Target: a band gap of 4.36 eV (within 0.20 eV) among 16 crystals that contain nitrogen. Candidates are calculated one at a time with optB88-vdW using CP2K. The crystal structures were relaxed beforehand with PBEsol. Candidates listed with their known mean atomic mass:

```
candidate   structure  mean atomic mass (u)
YAl5N6           P2/m                    26
Al2GaIn3N6       P3m1                    46
TiMoN2            P-6                    43
Sc5AlN6          P2/m                    28
YSc3InN5         Imm2                    41
YSc2N3          P-3m1                    37
GaAlN2         P4/mmm                    31
Sn3N4            P31c                    59
Zr3Hf3C4N2       P321                    74
Hf2NbMo3N6      P-62m                    68
ZrTa5N6          C2/m                    90
SiGeN2O            Cc                    29
Si3N4          P6_3/m                    20
Ti2TaC2N        P-3m1                    52
Sc3AlIn2N6       P3m1                    40
Sr2ZnN2        I4/mmm                    54
```

In earlier results for crystals that contain nitrogen, those whose mean atomic mass is higher mostly have a smaller band gap. The selection follows this rule, restricted to crystals that contain nitrogen. First candidate: Sc3AlIn2N6, giving 0.73 eV. The result falls short of the target. Next is Si3N4, whose mean atomic mass is lower at 20 u, and it gives 4.35 eV. This matches the target of 4.36 eV within the tolerance, so the crystal is the one looked for.